Control of volume per atom in Zn2SeS (P-4m2) by biaxial strain in the (001) plane

Calculations with LDA in CP2K are used to find the biaxial strain in the (001) plane that brings the volume per atom of Zn2SeS (P-4m2) to 20.846 Å³ within 0.030 Å³. Calculations are available only at the following settings: 0, +1.5, +3 and +4.5 %.

The starting point is 0 %. The result there is 20.215 Å³. The value so far is too low. Since stretching a crystal usually gives it more volume, the next run uses +3 %, which gives 20.650 Å³. The linear estimate based on the last two runs is approximately +4.4 %. The closest setting that can be used is +4.5 %, and it yields 20.829 Å³. This is within the tolerance of the target, and the search ends.